The question considered here is at which strain along [100] under uniaxial stress the minimum direct gap of Al8Te2Se5S (Pm) reaches 1.08 eV, to within 0.01 eV. It is answered by calculations with PBE+D3(BJ) in VASP 6.6.1. Calculations can be performed only at the following settings: 0, +1.5, +3 and +4.5 %.

A first calculation at 0 % yields 0.99 eV. The first run used a setting at one end of the available range, and its result was too low. Only settings on one side therefore remain, and the next run uses +3 %, which gives 1.05 eV.

Drawing a straight line through the two most recent results, one expects the target at roughly +4.5 %. At +4.5 %, the nearest setting to this, the value is 1.08 eV. With 1.08 eV at +4.5 %, the target is met after three runs.